### Share of Hf replaced by Zr needed for Hf3N4 (I-43d) to reach a target volume per atom

For Hf3N4 (I-43d), the share of Hf replaced by Zr was sought at which the volume per atom equalled 15.17 Å³ to within 0.02 Å³. All runs used PBEsol in VASP 6.6.1. The available runs covered 0, 16.7, 66.7, 83.3 and 100 %, and nothing in between or beyond.

The first run, at 0 %, gave 15.11 Å³. The search started from an end setting, where the value was found to be too low. This left settings on one side only. 16.7 % followed and yielded 15.16 Å³. That value lay within the tolerance, and the search was closed.